Finding the strain along [001] under uniaxial stress that gives MgSe (rock salt) a chosen minimum direct gap

This section asks what strain along [001] under uniaxial stress brings the minimum direct gap of MgSe (rock salt) to 2.512 eV. A tolerance of 0.010 eV applies, and the calculations use PBEsol in VASP 6.6.1. No settings other than 0, +1.2, +2.4 and +3.6 % can be run.

The search begins at +3.6 %, which yields 2.252 eV. The opening run, at an outermost setting, returned a value below the target. All remaining candidates lie on one side of it. The search continues with +2.4 %, which gives 2.334 eV. The last two runs define a straight line that meets the target at roughly -0.2 %. The setting 0 % lies closest to this. It gives 2.514 eV. The target of 2.512 eV is thus met within the tolerance. The search ends after three runs.